We determine the biaxial strain in the (100) plane at which Na4TeO5 (P-1) has a minimum direct gap of 2.107 eV. The tolerance is 0.008 eV. Calculations use PBE as implemented in GPAW. Calculations are available only at -3.6, -2.4, -1.2 and 0 %.

Our first run uses -3.6 % and returns 2.272 eV. A value that is too high results from the first, extreme setting. Only the settings on one side stay in play. -2.4 % follows and gives 2.219 eV. A linear estimate places the target near +0.1 %. The closest available setting is 0 %. The run gives 2.102 eV. The target, 2.107 eV, is thus met within the tolerance. In total the search took three runs.